The surface energy across films with (10-10) faces and the search for a target value

We search 12 films with (10-10) faces for a surface energy of 1.09 J/m². The tolerance is 0.09 J/m². Candidates are calculated one at a time with SevenNet-l3i5 in SevenNet 0.13.0.

For each candidate, earlier calculations provide the mean nearest-neighbour distance. These values are collected below.

| candidate | crystal structure | film | mean nearest-neighbour distance (Å) |
|---|---|---|---|
| FeGe(10-10) | P6/mmm | 11.3 Å | 2.433 |
| Co(10-10) | hcp | 10.8 Å | 2.446 |
| HgTe(10-10) | P3_121 | 14.9 Å | 2.748 |
| Sr(10-10) | hcp | 14.5 Å | 4.232 |
| HfTaC2(10-10) | R-3m | 4.6 Å | 2.102 |
| TiMoN2(10-10) | P-3m1 | 4.9 Å | 2.054 |
| GaN(10-10) | wurtzite | 11.0 Å | 1.914 |
| LaInPd2(10-10) | P6_3/mmc | 4.0 Å | 2.771 |
| CdS(10-10) | NiAs type | 9.9 Å | 2.706 |
| InAgO2(10-10) | R-3m | 4.8 Å | 2.071 |
| Mn3Ir(10-10) | P6_3/mmc | 13.4 Å | 2.435 |
| CsTlI2(10-10) | P-3m1 | 4.5 Å | 3.556 |

Earlier results on films with (10-10) faces help here. Where the mean nearest-neighbour distance is larger, the surface energy is mostly lower. The next candidate is chosen on this basis.

We calculate CsTlI2(10-10) first. Its surface energy is 0.08 J/m². We are below the target. We pick a crystal with a smaller mean nearest-neighbour distance. That is LaInPd2(10-10), with 2.771 Å, and it gives 1.09 J/m². This is the crystal we wanted. No further candidates are needed.